The question considered here is which of 8 crystals that contain tungsten reaches a maximum zone-centre phonon frequency without LO shift of 258.4 cm⁻¹ to within 7.0 cm⁻¹. Calculations in the unnamed plane-wave code with r2SCAN address it, candidate by candidate. For all candidates, the mean atomic mass is known in advance and is given below.

| candidate | structure | mean atomic mass (u) |
|---|---|---|
| SrNiWAs2 | I-4m2 | 96.0 |
| BaW2S6 | C2/m | 77.5 |
| W2Mo3 | Fmmm | 131.1 |
| Al6WMo | P4/mmm | 55.2 |
| WSnO5 | I4mm | 54.6 |
| Nb2W3 | I4/mmm | 147.5 |
| Nb3W | P4/mmm | 115.6 |
| AlW3 | Pm-3n | 144.6 |

The choice of candidates draws on earlier results for crystals that contain tungsten, which indicate that a higher mean atomic mass mostly goes together with a lower maximum zone-centre phonon frequency without LO shift.

For AlW3, the first crystal considered, the maximum zone-centre phonon frequency without LO shift comes out as 356.4 cm⁻¹.

Since the result exceeds the target, the next candidate is chosen with a higher mean atomic mass. This is Nb2W3, with a mean atomic mass of 147.5 u, and its calculation yields 254.3 cm⁻¹.

This crystal is therefore the one that was sought, and the search ends after two runs.